Finding a crystal with a chosen isotopically pure lattice thermal conductivity at 300 K among crystals that contain zinc

The aim is to find which of 12 crystals that contain zinc has an isotopically pure lattice thermal conductivity at 300 K of 37.26 W/(m K), to within 1.00 W/(m K). The isotopically pure lattice thermal conductivity at 300 K is calculated with PET-OMAD-S+D3(BJ) in UPET 0.3.1, one candidate at a time. Earlier calculations provide the transverse speed of sound of every candidate, as listed in the following table.

| candidate | structure | transverse speed of sound (km/s) |
|---|---|---|
| Zn2SiGeAs4 | I-4 | 2.8 |
| Zn5Te2Se2S | R3m | 2.2 |
| Zn2SiGeP4 | I-4 | 3.6 |
| MgZnSe2 | P6_3mc | 2.0 |
| MgZn5S6 | Pmm2 | 2.7 |
| Zn2SiGeSb4 | I-4 | 2.2 |
| Zn3Te2Se | Imm2 | 2.0 |
| MgZn5Te6 | Pmm2 | 1.9 |
| MgZn5Se6 | Pmm2 | 2.2 |
| MgZnHgS3 | P3m1 | 2.0 |
| ZnBeS2 | Pmc2_1 | 3.6 |
| ZnO | wurtzite | 2.5 |

Among crystals that contain zinc, a higher transverse speed of sound has mostly gone with a higher isotopically pure lattice thermal conductivity at 300 K in earlier results, and the choice of candidates is guided by this.

For MgZn5Se6, the first candidate, the isotopically pure lattice thermal conductivity at 300 K comes out at 10.99 W/(m K). The result is below the target, which points to a crystal with a higher transverse speed of sound. Zn2SiGeP4, whose transverse speed of sound is 3.6 km/s, gives 37.61 W/(m K). The crystal sought has therefore been found, after two runs.